Which of 12 films with (11-20) faces has an electron affinity of 3.841 eV, within 0.060 eV? We calculate the electron affinity with PBEsol in Quantum ESPRESSO, one candidate at a time. Here is the band gap for each candidate, taken from earlier calculations.

\begin{tabular}{lrrr}
\hline
candidate & crystal structure & film & band gap (eV) \\
\hline
AlGa4As5(11-20) & R3m & 6.0 Å & 0.170 \\
Cd2AsCl(11-20) & P3m1 & 4.4 Å & 1.759 \\
YAl2InN4(11-20) & R3m & 7.8 Å & 0.820 \\
GaAlAs2(11-20) & R3m & 10.0 Å & 0.649 \\
GaInN2(11-20) & R3m & 8.4 Å & 0.647 \\
MgZn2P2(11-20) & P-3m1 & 5.9 Å & 0.570 \\
Si2GeSn(11-20) & R3m & 8.1 Å, H-capped & 1.031 \\
InBSbN(11-20) & P3m1 & 3.6 Å & 0.696 \\
Al2GaInN4(11-20) & P3m1 & 8.1 Å & 1.299 \\
Ba2CaF6(11-20) & P-3m1 & 4.2 Å & 5.857 \\
Zn5Se2S3(11-20) & R3m & 7.7 Å & 2.357 \\
Hg5Te3Se2(11-20) & R3m & 9.0 Å & 0.562 \\
\hline
\end{tabular}

For films with (11-20) faces, a larger band gap mostly means a smaller electron affinity. We use this to choose the next candidate. The search begins with MgZn2P2(11-20), which gives 4.353 eV. Too high. We move to a larger band gap and pick Al2GaInN4(11-20), whose band gap is 1.299 eV. This gives 4.164 eV. A straight line through the last two results puts the target at a band gap of about 2.545 eV. Of the remaining candidates, Zn5Se2S3(11-20) comes nearest (2.357 eV). It gives 3.626 eV. A straight line through the last two results reaches the target at a band gap near 1.934 eV. The closest candidate still left is Cd2AsCl(11-20) (1.759 eV), which gives 3.827 eV. This crystal meets the target of 3.841 eV. The search ends after four runs.